### Finding the pressure that gives BaHfGa2O6 (I-42m) a target density

To find the pressure that brings the density of BaHfGa2O6 (I-42m) to 7.932 g/cm³ (within 0.020 g/cm³), I ran a series of PET-OMat-S calculations with UPET. The choice is limited to 0, 1.5, 3, 4.5 and 6 GPa, so any answer has to be one of those.

Starting at 0 GPa, the run gives 7.621 g/cm³. At this point the result is too low. The physics helps here: pressure raises the density. So 1.5 GPa is the sensible next step, and it returns 7.707 g/cm³. A straight line through the last two runs reaches the target at about 5.4 GPa. The nearest available setting is 6 GPa, which gives 7.938 g/cm³. The result is within the tolerance around the target, which ends the search after three runs.